Search over biaxial strain in the (001) plane for a target minimum direct gap in SiGe5N8 (F-43m)

This section determines the biaxial strain in the (001) plane that gives SiGe5N8 (F-43m) a minimum direct gap of 1.952 eV, within 0.010 eV, from PBE+D3(BJ) calculations in GPAW. Before computing these values, we optimize the structures with PBEsol. The available settings are limited to -3, -2, -1 and 0 %.

The first run, at 0 %, gives 2.024 eV. Since the first run starts from the edge of the range and gives too high a value, the search can only move one way. The run with -2 % follows and gives 1.876 eV. From a straight line through the two most recent runs, the target lies at roughly -1.0 %. At -1 %, the closest available setting, we find 1.952 eV. We reach the target at -1 % with 1.952 eV, using three runs altogether.